# NaCrO2 (C2/m): setting the mean nearest-neighbour distance by changing the pressure

For NaCrO2 (C2/m), the pressure is changed until the mean nearest-neighbour distance is 2.084 Å, within 0.002 Å. All runs are done with PBEsol in VASP. Only the values 0, 4, 8 and 12 GPa can be sampled in the calculations.

The first run, at 4 GPa, gives 2.067 Å. The value so far is too low. We know that pressure usually brings the atoms closer together. The next run therefore used 0 GPa. It gave 2.084 Å. The value is within the tolerance. No further runs are needed. The search took two runs.